Screening crystals with the Heusler structure for a given degree of spin polarisation near the Fermi level

Among 15 crystals with the Heusler structure, we look for a degree of spin polarisation near the Fermi level of 16.81 %, within 3.00 %. The degree of spin polarisation near the Fermi level of each candidate is calculated in turn, with r2SCAN in VASP. The structures used here had already been relaxed with another method, PBEsol. For every candidate we already know the mean atomic mass, as the following table shows.

\begin{tabular}{lr}
\hline
candidate & mean atomic mass (u) \\
\hline
MnNi2Ge & 61.24 \\
MnAlNi2 & 49.83 \\
MnCo2Ge & 61.36 \\
VCo2Si & 49.22 \\
MnAlPt2 & 118.02 \\
MnRh2Ge & 83.35 \\
FeCoNi2 & 58.04 \\
MnFe2Si & 48.68 \\
Co2WSi & 82.45 \\
MnRh2Sn & 94.87 \\
CrCo2Si & 49.49 \\
Fe2RuPb & 104.99 \\
TiCo2Sn & 71.11 \\
AlNi2Ru & 61.36 \\
MnPd2Ge & 85.10 \\
\hline
\end{tabular}

Earlier results for crystals with the Heusler structure show that those with a higher mean atomic mass mostly have a lower degree of spin polarisation near the Fermi level. We use this to guide the choice.

We begin with VCo2Si, which gives 99.56 %. To bring the result down, we pick a crystal with a higher mean atomic mass, namely Fe2RuPb at 104.99 u. The calculation gives 55.40 %. That is too high, so we turn to a crystal with a higher mean atomic mass: MnAlPt2, with 118.02 u. It gives 16.37 %. This result agrees with 16.81 % within the tolerance, and the search ends with this crystal after three runs.